The biaxial strain in the (11-20) plane at which the in-plane stress of BaTiO3 (R3m) attains −4.40 GPa, to within 0.40 GPa, is to be determined. For this purpose, calculations are carried out with MACE-MPA-0 using MACE 0.3.16. The settings open to calculation are restricted to -1.6, -0.8, +0.8 and +1.6 %.

At −0.8 %, the first run yields −1.96 GPa.

Because the current result is too high and more stretching needs more tensile stress, the search proceeds to −1.6 %. The value found there is −4.20 GPa. Since this falls within the tolerance, the search is complete, two runs having been made.